This memo covers a search through 13 sheets that contain indium for an electron affinity of 3.9 eV, with a tolerance of 0.1 eV. I run rev-vdW-DF2 calculations in VASP on one candidate at a time.

The table below lists the mean nearest-neighbour distance of each candidate from earlier calculations.

| candidate | form | mean nearest-neighbour distance (Å) |
|---|---|---|
| InS | 3 layers | 2.542 |
| GaInS3 | single layer | 2.348 |
| InB2N3 | 3 layers | 1.568 |
| InI | single layer | 3.226 |
| AlIn2Se3 | 2 layers | 2.515 |
| InSe | 2 layers | 2.671 |
| GaIn3Se3S | single layer | 2.559 |
| In2SeS | single layer | 2.575 |
| InBr | 2 layers | 3.026 |
| In2Te5 | 2 layers | 2.841 |
| MgIn2Se4 | single layer | 2.596 |
| Al2InTlBr8 | single layer | 2.632 |
| In2SbCl | single layer | 2.898 |

Earlier results for sheets that contain indium show that those with a larger mean nearest-neighbour distance mostly have a smaller electron affinity. This relation guides the choice among the candidates.

1. The first candidate is MgIn2Se4, with an electron affinity of 4.8 eV.
2. Since the result is above the target, I picked a crystal with a larger mean nearest-neighbour distance: InI, at 3.226 Å. It gives 2.8 eV.
3. A straight line through the last two points gives a target mean nearest-neighbour distance of roughly 2.880 Å. Among those left, In2SbCl is closest at 2.898 Å, and its result is 3.9 eV.

This crystal meets the criterion, so I stopped after three runs.